# Search among films with (110) faces for a target electron affinity

Which of 14 films with (110) faces has an electron affinity of 4.488 eV, within 0.100 eV? The electron affinity is calculated for one candidate at a time with PBEsol in GPAW. Structure relaxation was done separately, with PBE, before these calculations. From earlier calculations, the band gap values are as follows.

```
candidate     crystal structure                    film  band gap (eV)
AgIO4(110)                I-42m                  14.7 Å            0.3
InCuTe2(110)              I-42d                   6.7 Å            0.5
CaHF(110)          half-Heusler                   5.8 Å            3.9
HfC(110)            zinc blende                   3.6 Å            0.6
YN(110)               rock salt                   3.5 Å            0.9
AlSb(110)           zinc blende                  13.2 Å            0.7
CdO(110)            zinc blende                   5.5 Å            0.8
MgHfN2(110)               I-42d                   8.6 Å            1.3
InSb(110)                     –  9 Å, Sb at the surface            0.7
LiCdAs(110)        half-Heusler                   4.5 Å            1.0
Pb3SeS2(110)             I4/mmm                   9.1 Å            0.8
MgSe(110)             rock salt                   3.9 Å            1.7
Li2BrCl(110)             P4/mmm                   5.3 Å            5.6
MgGeP2(110)               I-42d                   8.2 Å            1.0
```

For films with (110) faces, previous results link a larger band gap to a smaller electron affinity in most cases, which informs the next choice.

1. The search starts with HfC(110), which gives 3.182 eV.
2. Too low. The next choice is AgIO4(110), whose band gap is smaller at 0.3 eV. It yields 6.399 eV.
3. The result exceeds the target. Next is a crystal with a larger band gap, InCuTe2(110) (0.5 eV), which gives 4.394 eV.

It matches the target of 4.488 eV. Search complete after three runs.